The question is which of 10 crystals that contain zinc has a Debye temperature of 530.8 K, within 8.0 K. I calculate the Debye temperature with SevenNet-l3i5 in SevenNet, one candidate at a time. For each candidate I already have the mean atomic mass:

\begin{tabular}{lrr}
\hline
candidate & structure & mean atomic mass (u) \\
\hline
MgZnCd2O4 & P3m1 & 47.31 \\
Zn3GaNi3Sb & Amm2 & 70.46 \\
ZnCuO2 & I4\_1/amd & 40.23 \\
ZnCd3O4 & P-43m & 58.33 \\
Zn4SiGeO8 & I-4 & 35.02 \\
CaZn3O4 & P-43m & 37.53 \\
MgZnCd4O6 & Cm & 52.94 \\
ZnO & rock salt & 40.69 \\
Mg3ZnGe4O12 & C2 & 31.04 \\
NbZn2 & cubic Laves & 74.56 \\
\hline
\end{tabular}

Earlier results for crystals that contain zinc show that those with a higher mean atomic mass mostly have a lower Debye temperature. This relation guides the choice among the candidates. For ZnCd3O4, the first candidate, I get 257.4 K. The value lies below the target, which points to a lower mean atomic mass. The next candidate is Mg3ZnGe4O12, with 31.04 u, and it yields 533.4 K. This crystal meets the criterion, so I stopped after two runs.